A density of 12.9 g/cm³, with a tolerance of 0.2 g/cm³, is to be found among 10 crystals of space group P1 that contain fluorine. Each candidate is calculated separately with PBE in VASP.

The mean atomic mass is already known for every candidate and is listed below.

```
candidate	mean atomic mass (u)
ZrF2	43.07
Hf6F	155.71
Sc2BF2	27.74
CdF2	50.14
Tm2GeF2	89.70
SiF	23.54
Be3TeF4	28.83
Tm3BF	107.32
Na3SF	24.01
HgPtSeF3	88.61
```

Among crystals of space group P1 that contain fluorine, mean atomic mass and density mostly rise together according to earlier results. This trend was used to pick the next candidate.

HgPtSeF3 was calculated first and gives 7.1 g/cm³.

This is too low, so a crystal with a higher mean atomic mass is taken next: Hf6F, with a mean atomic mass of 155.71 u. It gives 12.9 g/cm³.

This crystal is thus the one that was sought, found after two runs.